**The pressure at which AlGa2B3N6 (R3) reaches a given band gap**

Goal: the pressure where AlGa2B3N6 (R3)'s band gap comes to 1.83 eV, within 0.04 eV. Calculations are done with LDA in GPAW. The crystal structures were relaxed beforehand with a different method, rev-vdW-DF2. We can run the calculation at 0, 1.5, 3 and 6 GPa only.

The first run is at 3 GPa. It gives 1.61 eV. Too low. One point cannot show the direction. We try 0 GPa and get 2.14 eV.

A straight line through the last two runs reaches the target at about 1.8 GPa. The nearest available setting is 1.5 GPa. It gives 1.83 eV. This is within the tolerance of the target value. We stop here after three runs.